## Which pressure brings the volume per atom of Ta6NbC7 (R-3m) to a set value?

The task is to find the pressure at which Ta6NbC7 (R-3m) has a volume per atom of 10.70 Å³, within 0.01 Å³. Calculations with PBEsol in VASP provide the answer. You can run the calculation only at 0, 3, 6 and 9 GPa.

At 0 GPa, the first calculation yields 10.97 Å³. The current value is too high. From physics we know that pressure lowers the volume per atom, so 3 GPa is the sensible next choice. It yields 10.88 Å³. A linear estimate from the last two runs points to about 9.0 GPa. You take the closest setting, 9 GPa, and get 10.70 Å³. With this result the search is complete.